Which strain along [010] under uniaxial stress brings the transverse strain of SiGe6Pb (Amm2) to -0.378 %, within 0.040 %? Calculations with PBE in VASP can answer this. It should be said that the calculations are restricted to -1.6, -0.8, +0.8 and +1.6 %.

At +0.8 %, the calculation gives -0.184 %. Because a crystal that is stretched in one direction usually shrinks across it, and the current value is too high, the appropriate next step is +1.6 %. The run there gives -0.370 %. This lies within the tolerance, so the search ends here.